### Finding the share of Hf replaced by Nb at which Zr2Hf3N5 (C2/m) reaches a given formation energy

For Zr2Hf3N5 (C2/m), the share of Hf replaced by Nb is sought at which the formation energy comes to −1.6074 eV/atom within 0.0300 eV/atom. The runs use SevenNet-0 in SevenNet. Calculations are available only at the following settings: 0, 33.3, 66.7 and 100 %.

The search begins at 0 %, with a result of −1.7640 eV/atom. Since the first run sat at the edge of the available settings and fell short, the next run uses 66.7 % from the remaining side. The result is −1.4582 eV/atom.

A straight line through the last two runs reaches the target at about 34 %. The nearest available setting, 33.3 %, gives −1.6200 eV/atom. The result meets the target of −1.6074 eV/atom within the tolerance, so no further run is needed. The search took three runs.